Screening crystals of space group Amm2 that contain germanium for a crystal with a given shear modulus

The task is to pick, from 12 crystals of space group Amm2 that contain germanium, a crystal with a shear modulus of 38 GPa within 6 GPa. We calculate the shear modulus with PET-MAD-S 1.6 in UPET, one candidate at a time. Earlier calculations provide the volume per atom of each candidate, and we list these values here.

```
candidate     volume per atom (Å³)
WMoSi3Ge                    13.713
SiGe4SnPb2                  28.423
W2Si3Ge                     13.761
Si14GeSn                    21.111
ZrZn2Cu4GeS8                19.187
TaWSi2Ge2                   14.683
VMoSi3Ge                    13.287
Y4Al4SiGe3                  20.139
Ge4SnPb3                    31.440
Si8GeSn6C                   23.584
ZrTiGe2                     17.511
PdPtGe                      15.330
```

The choice is guided by a trend seen in earlier results for crystals of space group Amm2 that contain germanium: a larger volume per atom mostly comes with a lower shear modulus.

A first calculation for TaWSi2Ge2 yields a shear modulus of 139 GPa. The value lies above the target, so the next candidate should have a larger volume per atom. We choose Si8GeSn6C (23.584 Å³) and obtain 37 GPa. That settles the search: this crystal is the one that was looked for.